## Mean nearest-neighbour distance of Y2O3 (P-42_1c) as a function of biaxial strain in the (110) plane

Target: mean nearest-neighbour distance of Y2O3 (P-42_1c) equal to 2.173 Å (tolerance 0.001 Å). Varied: biaxial strain in the (110) plane. Method: r2SCAN, VASP 6.6.1. Runs exist for 0, +0.8, +1.6 and +2.4 % only. Other settings are not covered.

A first calculation at 0 % gives 2.164 Å. Value so far: too low. Physically, stretching a crystal usually moves its atoms apart. The search therefore moves to +1.6 %, with the result 2.172 Å. That lies within the tolerance, so no further runs are made.